For LaLuMgO4 (I4mm), the pressure is sought that yields a change in volume per atom of −5.030 %, with a tolerance of 0.200 %. Answers are obtained from PBEsol calculations carried out with VASP. The available runs are restricted to settings of 3, 6, 9 and 12 GPa.

The search starts at 12 GPa and returns −6.553 %. A result that is too low at the outermost setting leaves only one direction open. The subsequent run therefore used 6 GPa, for which the value was −3.578 %. A linear estimate based on the last two runs places the target near 8.9 GPa. The closest available setting is 9 GPa, which yields −5.129 %. The result agrees with the target of −5.030 % within the tolerance, which concludes the search.

The following table summarises all runs in the order in which they were performed.

| pressure (GPa) | change in volume (%) |
|---|---|
| 12 | −6.553 |
| 6 | −3.578 |
| 9 | −5.129 |